# Finding the biaxial strain in the (001) plane that gives SiGeO4 (Cmmm) the wanted effective hole mass

Using LDA in SIESTA, we look for the biaxial strain in the (001) plane at which SiGeO4 (Cmmm) has an effective hole mass of 1.29 mₑ, give or take 0.01 mₑ. The workflow supports runs at -1, 0, +1 and +2 % and at no other settings.

The first run, at −1 %, gives 1.22 mₑ.
A first run at the outermost setting gave a value that was too low. The only way to go from there is toward the other end, so we tried +1 % next and got 1.29 mₑ.
That is inside the tolerance for a target of 1.29 mₑ, so we stop after two runs.